Goal: a band gap of 2.643 eV, to within 0.200 eV. The candidates are 8 crystals that contain aluminium. TPSS calculations in Quantum ESPRESSO 7.5 are run for one at a time. Each crystal structure was first relaxed with PBEsol, then used in these calculations.

For every candidate, the mean atomic mass is known in advance:

| candidate | mean atomic mass (u) |
|---|---|
| Ti3AlN (Pm-3m) | 36.9 |
| AlCu2Ag (P3m1) | 65.5 |
| ZnAl2S4 (spinel) | 35.4 |
| YAlO3 (P3m1) | 32.8 |
| AlRu (CsCl type) | 64.0 |
| CsAlO2 (Fd-3m) | 48.0 |
| Al2CoNi (P4/mmm) | 42.9 |
| Al2O3 (R-3c) | 20.4 |

The choice is guided by earlier results. In crystals that contain aluminium, a higher mean atomic mass mostly comes with a smaller band gap. We start with AlRu. The result is 0.000 eV. This falls short. A lower mean atomic mass should help, so Al2CoNi is tried. Its mean atomic mass is 42.9 u, its result 0.000 eV. The value is below the target. Next is YAlO3, with a lower mean atomic mass of 32.8 u. It gives 3.168 eV. Draw a straight line through the last two results. It reaches the target near a mean atomic mass of 34.5 u. The closest remaining candidate is ZnAl2S4 (35.4 u), which gives 2.763 eV. This is within the tolerance. It is the crystal we were looking for.